The task is to find, among 11 crystals of space group Pbam that contain oxygen, a crystal whose effective electron mass is 1.01 mₑ to within 0.03 mₑ. I run PBE calculations in VASP for one candidate after another. From earlier calculations I already know the band gap of each candidate:

```
candidate  band gap (eV)
HfCd2O4            1.371
HfPbO3             2.742
Ba2SnO4            1.983
Sr2ZrO4            3.540
Ta2O5              2.949
Ca2PbO4            1.468
Ca2SnO4            2.706
Ca2HfO4            3.852
Ca2GeO4            2.652
KCO2               2.746
Nb2O5              2.480
```

Among crystals of space group Pbam that contain oxygen, a larger band gap mostly goes with a larger effective electron mass, as earlier results show. This tells me which candidate to try.

For Ca2PbO4, the first crystal I calculate, the result is 0.38 mₑ. Too low, so the next candidate should have a larger band gap. I pick KCO2, with 2.746 eV, which gives 1.48 mₑ. From the last two results, a straight line suggests a band gap near 2.200 eV. I take Ba2SnO4, the nearest of those left at 1.983 eV, and obtain 0.39 mₑ. A straight line through the last two results puts the target at a band gap of about 2.417 eV. Of the crystals left, Nb2O5 comes nearest, with 2.480 eV, and it gives 1.00 mₑ. This candidate is the one I wanted, found after four runs.